The effective electron mass of crystals that contain cobalt and the search for a match

Which of 13 crystals that contain cobalt comes to an effective electron mass of 0.58 mₑ, within 0.08 mₑ, is found by calculating the candidates one after another with PBEsol in Quantum ESPRESSO 7.5. For each of the candidates, the band gap is known from previous calculations:

```
candidate      structure  band gap (eV)
ZrCoBi      half-Heusler           1.01
Li2TaCo3O8          R-3m           0.74
CaCo2Se4          spinel           0.55
ZrCoAs      half-Heusler           1.23
TaCoSi      half-Heusler           1.25
HfCoBi      half-Heusler           1.01
CaMgCo4S8          F-43m           0.70
ZrCoP       half-Heusler           1.30
TiCoBi      half-Heusler           0.94
Nb2Co2SiGe         P-4m2           0.92
LiCoSeO              R3m           0.59
V4Co4Si3Ge         P-43m           0.54
V4Co4SiGe3         P-43m           0.61
```

Previous results for crystals that contain cobalt point to a pattern. Those with a larger band gap tend to have a larger effective electron mass, and this pattern steers the search.

The calculation for LiCoSeO, the first candidate, gives 1.96 mₑ.

To bring the value down toward the target, we take V4Co4Si3Ge, with a smaller band gap of 0.54 eV. Its result is 0.35 mₑ.

To bring the value up toward the target, we take CaCo2Se4, with a larger band gap of 0.55 eV. Its result is 0.42 mₑ.

So the search ends without finding the crystal it was looking for. Taken together, the earlier results and the search rule narrow the band gap down to between 0.55 eV and 0.59 eV, a window that none of the remaining candidates enters. The nearest approach to the target of 0.58 mₑ was made by CaCo2Se4, with 0.42 mₑ.